This part of the data set records a search for the pressure that brings the lattice parameter a of ZnTe (zinc blende) to 6.0277 Å, to within 0.0080 Å, using calculations with PBE in VASP 6.6.1. Runs can be carried out at 0, 1, 2 and 4 GPa and at no other settings.

A first calculation at 1 GPa returns 6.1357 Å. The result up to here was too high. Given that pressure usually shortens the lattice parameters, the appropriate next setting was 2 GPa, and it gave 6.0954 Å. From a straight line through the previous two points, the target should lie at about 3.7 GPa. The run at 4 GPa, the closest setting available, returns 6.0244 Å. With this the search was complete, since the result is within the tolerance.

All of the runs discussed so far are collected in the following table, in the order in which they were made.

| pressure (GPa) | a (Å) |
|---|---|
| 1 | 6.1357 |
| 2 | 6.0954 |
| 4 | 6.0244 |